The task is to find, among 8 crystals of four elements, a crystal with a minimum direct gap of 0.722 eV, within 0.060 eV. Each candidate is calculated in turn with rev-vdW-DF2 in VASP 6.6.1. Earlier calculations give the volume per atom of each candidate, listed below.

```
candidate	structure	volume per atom (Å³)
GeSn2Se3S3	Cm	23.514
Mg2In2Te2S3	P-3m1	26.263
Mo4Te4Se3S	Cm	22.674
CdGe2SnO4	Cm	14.668
MgTi2GeO6	R3	11.059
AlB3As2N2	Pmm2	13.631
CdMoTeO6	P-42_1m	14.139
TiAs2O6F2	P-3m1	14.153
```

Earlier results give us a hint for crystals of four elements. Those whose volume per atom is larger mostly have a minimum direct gap that is smaller, so we pick candidates with that in mind. The search begins with MgTi2GeO6, which gives 2.001 eV. Since the result is above the target, we pick a crystal with a larger volume per atom, namely GeSn2Se3S3 (23.514 Å³). It gives 0.519 eV. From a straight line through the last two points, the target should sit at a volume per atom of about 21.808 Å³. Mo4Te4Se3S, at 22.674 Å³, is the closest one left and gives 0.972 eV. After three runs, the search ends without a match. Judging by the results so far and the rule that guided the search, the crystal we want should have a volume per atom between 22.674 Å³ and 23.514 Å³, but none of the untried candidates falls in that range. The closest result came from GeSn2Se3S3, at 0.519 eV.